At what biaxial strain in the (0001) plane does the mean nearest-neighbour distance of AlRuBi2O6 (R-3) reach 2.0525 Å, within 0.0008 Å? Calculations with MACE-MPA-0 in MACE answer this question. Runs are possible at 0, +0.5, +1 and +1.5 % and at no other setting.

The search starts at 0 %, where the value is 2.0443 Å. The value so far is too low. It is known that stretching a crystal usually moves its atoms apart. The next setting is therefore +0.5 %, on the side this points to. It gives 2.0499 Å. The last step went the right way but not far enough. The next run, further on at +1.5 %, gives 2.0562 Å. A straight line through the last two runs reaches the target at about +0.91 %. The nearest available setting is +1 %, and it gives 2.0540 Å. The search ends without a setting that meets the tolerance. The target of 2.0525 Å is bracketed by the results for +0.5 % and +1 %, which are neighbours. Of these, +1 % comes closest, with 2.0540 Å. Between the two results, a straight line meets the target near +0.82 %.